The question is at which strain along [010] under uniaxial stress the uniaxial stress of TiTa3Si8 (C222) reaches 3.334 GPa, within 0.800 GPa. We answer it with PBEsol calculations in VASP. Only the settings -2.4, -1.2, +1.2 and +2.4 % can be used here, so any value in between has to be judged from these runs.

The first run, at −1.2 %, gives −3.868 GPa. The current value is too low, and more stretching needs more tensile stress. This points to +2.4 % as the next setting. The run gives 7.271 GPa. A linear estimate from the last two runs puts the target near +1.1 %. We run at +1.2 %, the closest available setting, and get 3.770 GPa. With 3.770 GPa at +1.2 %, the value is close enough to 3.334 GPa, and the search ends.